This search concerns GaSe (P6_3/mmc): which number of layers brings its electron affinity to 3.77 eV, within 0.02 eV? Each run is a calculation with HSE06@PBE in GPAW 26.7.0. Before these calculations, the structures were relaxed with PBE+D3(BJ), which is not the method used here. The runs are restricted to the settings 1, 2, 3 and 4 layers. Intermediate values cannot be computed.

The search begins at 2 layers, with a result of 3.64 eV.

This is too low. One run does not show which direction to take, so a second run is made at 4 layers. It gives 3.77 eV. This agrees with the target of 3.77 eV within the tolerance. The search stops.